**Worked example: searching crystals that contain rhodium for a given density**

Using VASP 6.6.1 and LAK, the density of 14 crystals that contain rhodium is calculated candidate by candidate until one reaches 9.805 g/cm³ within 0.400 g/cm³.

For every candidate, the mean atomic mass is known in advance:

```
candidate	structure	mean atomic mass (u)
HfRhSi	P-62m	103
Al3Ni2Rh	P-3m1	50
Pt3Rh	Cu3Au type	172
HfRhGe	P-62m	118
TiRh	CsCl type	75
Rh3Si2	P-3m1	73
NiRhAs	P4/nmm	79
Ti3AlRh4	Im-3m	73
PtRh	R-3m	149
Li8Al3GaRh4	P-43m	39
TaRh3	Cu3Au type	122
Al3NiPtRh	P3m1	73
Al3RhIr2	P-3m1	95
Li4AlGaRh2	P-4m2	41
```

For crystals that contain rhodium, a higher mean atomic mass mostly goes with a higher density, as earlier results show. We use this to choose.

For Al3NiPtRh, the first candidate, the result is 8.980 g/cm³.

As the value falls short of the target, the next candidate should have a higher mean atomic mass. This is NiRhAs, at 79 u, which gives 9.580 g/cm³.

Here we have found the crystal in question, and no further run is needed.